Aim: find the thickness of a film with (110) faces at which the mean nearest-neighbour distance of CsKSnCl6 (F-43m) reaches 2.6998 Å, within 0.0006 Å. Calculations with PBE in Quantum ESPRESSO answer this. Calculations can be done at 3.7, 7.4, 11.2 and 14.9 Å and at no other setting.

First run at 3.7 Å. Result: 2.6773 Å. The first run used a setting at one end of the range. Its value was too low. Only settings on one side remain. The next run uses 11.2 Å. It gives 2.6995 Å. This matches 2.6998 Å within the tolerance. The search stops after two runs.